We seek the strain along [0001] under uniaxial stress at which W4MoN5 (P-6m2) attains a mean nearest-neighbour distance of 2.1637 Å, within 0.0006 Å, using MACE-MPA-0 calculations in MACE 0.3.16. Calculations are, however, available only at -1, -0.5, 0, +0.5 and +1 %, so the answer must be drawn from these settings alone.

Starting at 0 %, one obtains 2.1671 Å. -0.5 % is the setting taken next. The reasoning is straightforward: the value is at present too high, and stretching a crystal usually moves its atoms apart. At -0.5 % the calculation gives 2.1641 Å. The target of 2.1637 Å is thereby met to within the tolerance, and the search stops here.